The formation energy of 12 crystals that contain indium is not yet known. One with −2.1575 eV/atom, within 0.0600 eV/atom, is wanted. They are calculated one at a time with PBE in VASP 6.6.1.

Earlier calculations give the mean nearest-neighbour distance for each candidate. They are listed below.

```
candidate,mean nearest-neighbour distance (Å)
In2Ge2O7 (Fd-3m),1.975
Al2Ga3In3P8 (P3m1),2.426
RbInSiO4 (P6_3),1.903
AlIn3As2P2 (R3m),2.529
ScAlIn2N4 (Pmmm),2.224
MgIn2Sn (Cmmm),3.244
AlInFe2Co4 (R-3m),2.439
AlGa5InSb7 (R3m),2.701
Y2Sc4InN7 (R3m),2.316
InAu2Sn (F-43m),3.069
In2BiP (R3m),2.683
AlIn3Sb4 (Amm2),2.787
```

Among crystals that contain indium, those with a larger mean nearest-neighbour distance mostly have a higher formation energy. Earlier results show this. The search uses it.

In2Ge2O7 goes first and gives −1.6027 eV/atom. The result lies above the target. Next is RbInSiO4, with a smaller mean nearest-neighbour distance of 1.903 Å. It gives −2.1575 eV/atom. This crystal matches the target. The search ends after two runs.